Which of these 11 crystals that contain gold has a mean nearest-neighbour distance of 2.8088 Å, give or take 0.0300 Å? One candidate at a time, PBEsol calculations in VASP 6.6.1 answer that. For all candidates, the mean atomic mass is known beforehand:

| candidate | mean atomic mass (u) |
|---|---|
| ZnAlAuO4 (R3m) | 50.5 |
| NiAu (P4/nmm) | 127.8 |
| GaAuO2 (P6_3/mmc) | 74.7 |
| Ti2In3Au3 (Amm2) | 128.9 |
| AgAu3Sn4 (R3) | 146.7 |
| CeAuBiSb (Pmm2) | 167.0 |
| AuF (I4_1/amd) | 108.0 |
| RbAu5 (P6/mmm) | 178.4 |
| Zn3Au3GeSn (Pm) | 122.3 |
| Ag3Au2Pd3 (P4mm) | 129.6 |
| Mn4Al8Co2CuAu (Fmmm) | 50.9 |

Earlier results for crystals that contain gold show that those with a higher mean atomic mass mostly have a larger mean nearest-neighbour distance, which helps guide the choice.

Starting with NiAu, the result is 2.5143 Å.

The value falls short, so the choice falls on CeAuBiSb, which has a higher mean atomic mass of 167.0 u. It gives 3.0486 Å.

Based on a straight line through the previous two results, a mean atomic mass of about 149.4 u should do it. That makes AgAu3Sn4 (146.7 u) the best choice left, and it gives 2.8393 Å.

The last two results, joined by a straight line, reach the target at a mean atomic mass of about 143.7 u. So next is Ag3Au2Pd3, with 129.6 u, giving 2.7922 Å.

Close enough: this is the crystal that was wanted.